This search uses PBEsol in VASP 6.6.1 to find the share of Ge replaced by Sn at which Ge (diamond) reaches a mean nearest-neighbour distance of 2.463 Å within 0.020 Å. The calculations can only be run at the following settings: 0, 37.5, 50, 75 and 100 %.

We begin at 37.5 % and obtain 2.564 Å. That is higher than we want. One run alone does not show which way the setting should change, so a second run follows at 75 %, giving 2.718 Å. A linear estimate from the last two runs puts the target at roughly 13 %. The nearest setting available is 0 %, and the run there yields 2.469 Å. This meets the target within the tolerance, and the search stops here. All together, three runs were made.